We want the biaxial strain in the (100) plane that brings the density of HfSi3Ge3C (Pmm2) to 5.28 g/cm³. A deviation of up to 0.01 g/cm³ is accepted. The runs use PET-MAD-S 1.6, in UPET 0.3.1. Runs are only possible at -3, -2, -1 and 0 %.

A first calculation at 0 % gives 5.22 g/cm³.

So far the value is too low. Since stretching a crystal usually lowers its density, the search moves to -1 %. The result is 5.28 g/cm³.

That lies within the tolerance. The search is complete after two runs.